For LiF (wurtzite), the aim is a volume per atom of 9.810 Å³, within 0.020 Å³. The biaxial strain in the (11-20) plane is varied, and each setting is calculated with PBEsol in VASP. No settings other than -2, -1, 0, +1 and +2 % can be run.

The search begins at 0 %, which yields 9.976 Å³. The value so far is too high. It is known that stretching a crystal usually gives it more volume. The next run therefore uses -1 %, which gives 9.888 Å³. Fitting a straight line through the last two runs suggests about -1.9 %. At -2 %, the nearest available setting, the value is 9.809 Å³. The target of 9.810 Å³ is thus met within the tolerance. The search ends after three runs.